**A search among crystals that contain arsenic for a chosen effective hole mass**

Among 13 crystals that contain arsenic, I looked for one with an effective hole mass of 0.202 mₑ, within 0.020 mₑ, calculating the effective hole mass with PBEsol in the unnamed plane-wave code for one candidate at a time.

The table below lists the minimum direct gap of each candidate, as known from earlier calculations.

```
candidate            minimum direct gap (eV)
Al4SbAsP2 (I-42m)                      0.967
AlGa5As6 (R3)                          0.582
Al6As5P (Cm)                           1.695
Al2InSb2As (Cm)                        0.542
Ga5AsP4 (R3m)                          1.279
YAlAsN (P3m1)                          2.149
Ca6As3P (R-3m)                         0.869
YInAsN (P3m1)                          0.750
Al5SbAs4 (Imm2)                        0.826
Ga3In4AsP6 (Cm)                        0.733
Al2GaInSbAs3 (P1)                      0.353
Sr6Li2SbAsO12 (R-3)                    3.471
AlGaIn2As3P (Cm)                       0.450
```

Earlier results for crystals that contain arsenic show that those with a larger minimum direct gap mostly have a larger effective hole mass. I used this to guide the choice of candidates.

I began with AlGa5As6, whose effective hole mass came out as 0.113 mₑ.

The result being too low, the next candidate was Ga3In4AsP6, which has a larger minimum direct gap (0.733 eV). It gave 0.133 mₑ.

Since this falls short of the target, I turned to a crystal with a larger minimum direct gap, namely Al5SbAs4 (0.826 eV), and obtained 0.336 mₑ.

This value is too high. A smaller minimum direct gap was called for, so I chose YInAsN, at 0.750 eV, which gave 0.194 mₑ.

This crystal is therefore the one sought, found after four runs.